## Tuning the density of PbSe (rock salt) by biaxial strain in the (001) plane

The question is which biaxial strain in the (001) plane brings the density of PbSe (rock salt) to 8.385 g/cm³, within 0.020 g/cm³. It is answered with PBEsol in GPAW. Values are available at 0, +0.75, +1.5 and +2.25 %. Other settings have no entries.

The first run, at +2.25 %, gives 8.063 g/cm³. Because stretching a crystal usually lowers its density, a value that is too low calls for a move to +0.75 %. The run with +0.75 % gives 8.284 g/cm³. A straight line through the last two runs reaches the target at about +0.06 %. The nearest available setting is 0 %. It gives 8.398 g/cm³. This is close enough to 8.385 g/cm³. The search is complete.

The runs are listed here in the order they were made.

```
strain (%)  density (g/cm³)
2.25                  8.063
0.75                  8.284
0                     8.398
```